The band gap of BN (wurtzite) is to be brought to 5.16 eV, within 0.01 eV, by choosing the biaxial strain in the plane normal to [001]. LDA calculations in the unnamed plane-wave code are used. Runs can be made at 0, +0.6, +1.2, +1.8, +2.4 and +3 % only.

The first run is made at +0.6 %. The result is 4.99 eV. This is too low. One run does not show which way to go. A second run is made at 0 %. It gives 4.93 eV. The last two runs define a straight line. It meets the target at about +2.30 %. The next run is at +2.4 %, the nearest setting. The result is 5.12 eV. By a linear estimate, the target lies at about +2.91 %. The run is made at +3 %, the nearest possible setting. It yields 5.16 eV. This is within the tolerance, and the search ended.

The following table summarizes the runs. Their order is the order in which they were made.

| strain (%) | band gap (eV) |
|---|---|
| 0.6 | 4.99 |
| 0 | 4.93 |
| 2.4 | 5.12 |
| 3 | 5.16 |